# Finding the pressure that gives MgAg (CsCl type) a target volume per atom

The question here is at which pressure the volume per atom of MgAg (CsCl type) reaches 16.1 Å³, within 0.1 Å³, and we answer it with PBEsol calculations in VASP 6.6.1. Because runs can only be done at 0, 4, 8, 12 and 16 GPa, the question has to be settled at one of these settings.

A first run at 0 GPa comes out at 17.7 Å³.

Our current value is too high. Physics points the way here: pressure lowers the volume per atom. Following that, we moved to 4 GPa and obtained 16.8 Å³.

A straight line through the last two runs reaches the target at about 7.1 GPa. The nearest available setting is 8 GPa, and it gives 16.2 Å³.

With that, the result sits within the tolerance of the target, and the search closes after three runs.